The aim is to find the biaxial strain in the (001) plane at which the electronic permittivity of Cs2LiIrC6N6 (Fm-3m) reaches 2.626, within 0.005. This is determined from PBEsol calculations in VASP 6.6.1. No runs can be made at settings other than 0, +1.2, +2.4 and +3.6 %.

The initial run is at +2.4 %. It gives 2.664. Too high so far. To find out which way to go, a second run is made at +1.2 %, with the result 2.700. Fitting a straight line to the last two results puts the target near +3.7 %. The run is made at +3.6 %, the nearest available setting, giving 2.627. The value falls inside the tolerance, which ends the search.